The task is to find, among 13 crystals of space group Immm, one with a formation energy of -0.20 eV/atom, within 0.04 eV/atom. Candidates are calculated one after another with PBE in VASP.

The mean atomic mass of each candidate is already known and is listed below.

```
candidate,mean atomic mass (u)
Na3Ag2F5,37.97
MnFeNi5Pt,74.92
SnPb2TeSe2,136.44
Nb2MoN3,53.96
VNi2,56.11
YSc4GaIn2N8,42.51
Lu6InFe2,141.81
Y3Mn6Pb5,116.60
Ni4PtSi10,47.38
CoNi4Si10,38.30
ZrCrGe2,72.12
DyMn6In6,90.85
YCo10Mo2,66.93
```

Among crystals of space group Immm, a higher mean atomic mass has mostly gone with a higher formation energy in earlier results. This guides which candidate to try next.

The search begins with SnPb2TeSe2, for which the formation energy is -0.47 eV/atom.

The result is too low. Going to a higher mean atomic mass leads us to Lu6InFe2 (mean atomic mass 141.81 u), with a result of -0.20 eV/atom.

This crystal therefore meets the target of -0.20 eV/atom, and the search is complete.